The goal is a change in volume per atom of 0.9 %, within 0.2 %, among 8 barium-doped crystals that contain oxygen. Each candidate is calculated in turn, using PBE in VASP. For each candidate, the distance to the site's neighbours from earlier calculations is as follows.

<table>
<tr><th>candidate</th><th>crystal structure</th><th>defect</th><th>mean distance to neighbours (Å)</th></tr>
<tr><td>LaNbO4</td><td>I4_1/a</td><td>Ba-doped, cell of 24 atoms</td><td>2.69</td></tr>
<tr><td>ZrFe2PbO6</td><td>R3</td><td>Ba-doped, cell of 40 atoms</td><td>2.68</td></tr>
<tr><td>La2AlGaO6</td><td>R-3</td><td>Ba-doped, cell of 30 atoms</td><td>2.66</td></tr>
<tr><td>LuY3O6</td><td>R3</td><td>Ba-doped, cell of 30 atoms</td><td>2.70</td></tr>
<tr><td>Y2TaNbO8</td><td>C2</td><td>Ba-doped, cell of 24 atoms</td><td>2.66</td></tr>
<tr><td>SrBe3O4</td><td>P-62c</td><td>Ba-doped, cell of 48 atoms</td><td>2.93</td></tr>
<tr><td>CsLiSO4</td><td>P6_3</td><td>Ba-doped, cell of 28 atoms</td><td>3.05</td></tr>
<tr><td>KO3</td><td>I4/mcm</td><td>Ba-doped, cell of 32 atoms</td><td>2.82</td></tr>
</table>

Among barium-doped crystals that contain oxygen, a larger distance to the site's neighbours has mostly gone with a smaller change in volume per atom in earlier results, and the search uses this as a guide.

1. Starting from Ba-doped Y2TaNbO8, the calculated change in volume per atom is 7.4 %.
2. Too high. Moving to a larger distance to the site's neighbours, we try Ba-doped SrBe3O4 (2.93 Å) and get 1.0 %.

That matches the target of 0.9 %, and the search among crystals stops here.